This entry records a search for the pressure at which MgPbS2 (R3m) attains a density of 5.0 g/cm³ to within 0.1 g/cm³, using LDA in SIESTA 5.4.2. Calculations for this entry are available only at 0, 1.5, 3 and 6 GPa.

At 0 GPa, the starting point, the calculation yields 4.5 g/cm³.

Given that pressure raises the density, a result that is too low calls for a move toward 1.5 GPa. The run there gives 4.6 g/cm³.

A linear estimate from the last two results puts the target near 7.5 GPa, so the next run is at 6 GPa, the closest setting available, and gives 5.0 g/cm³.

This meets the target of 5.0 g/cm³ within the tolerance, and the search is complete.

The following table gathers all of these runs in the order in which they were carried out.

| pressure (GPa) | density (g/cm³) |
|---|---|
| 0 | 4.5 |
| 1.5 | 4.6 |
| 6 | 5.0 |